## Tuning the volume per atom of B2PN (R3m) by strain along [0001] under uniaxial stress

To find the strain along [0001] under uniaxial stress giving B2PN (R3m) a volume per atom of 8.872 Å³ (tolerance 0.008 Å³), a series of rev-vdW-DF2 calculations was run in CP2K. Only the settings 0, +0.8, +1.6 and +2.4 % can be run.

The search starts at +0.8 %, with a result of 8.931 Å³.

Stretching a crystal usually gives it more volume, and the value so far is too high. The next run accordingly uses 0 % and yields 8.877 Å³.

The deviation from the target is within the tolerance, which ends the search.